### Locating the biaxial strain in the (001) plane at which WSi2 (I4/mmm) attains a given volume per atom

At which biaxial strain in the (001) plane does the volume per atom of WSi2 (I4/mmm) come to 13.738 Å³, to within 0.030 Å³? This question is addressed through MACE-MPA-0 calculations carried out in MACE 0.3.16. Calculations can be carried out only at the following settings: 0, +1, +2 and +3 %.

The initial run was made at 0 % and produced 13.511 Å³. It is established that stretching a crystal usually gives it more volume. Given that the value so far is too low, the next setting to examine is +1 %, and its result is 13.719 Å³. This lies within the tolerance of the target, and the search is concluded after two runs.